# Tuning the volume per atom of NaBr (rock salt) by share of Na replaced by Li

We search for the share of Na replaced by Li that brings the volume per atom of NaBr (rock salt) to 21.398 Å³ within 0.300 Å³, using PBE+D3(BJ) in SIESTA 5.4.2. Runs are available at 0, 25, 50, 75 and 100 % and at no other setting.

At 25 %, the first calculation yields 24.482 Å³. The value lies above the target. With only one run, the direction is unclear, so a second run at 50 % follows and gives 23.030 Å³.

Drawing a straight line through the last two results places the target near 78 %. We take 75 %, the nearest setting we can use, and obtain 21.461 Å³. This is within the tolerance, so the search ends.

The table below lists every run described above, in the order we carry them out.

```json
[
  {"share replaced (%)": 25, "volume per atom (Å³)": 24.482},
  {"share replaced (%)": 50, "volume per atom (Å³)": 23.030},
  {"share replaced (%)": 75, "volume per atom (Å³)": 21.461}
]
```